Search for the biaxial strain in the (010) plane that sets the minimum direct gap of MgGeO3 (Cmcm)

The aim is to find the biaxial strain in the (010) plane at which MgGeO3 (Cmcm) has a minimum direct gap of 3.08 eV, within 0.04 eV. The minimum direct gap is calculated with SCAN in VASP 6.6.1. The available settings are limited to -2, -1, 0, +1 and +2 %.

A first calculation at 0 % gives 3.47 eV. This lies above the target, and the direction is not yet known. The second run, at +2 %, gives 3.10 eV. The target value 3.08 eV is reached within the tolerance, which ends the search.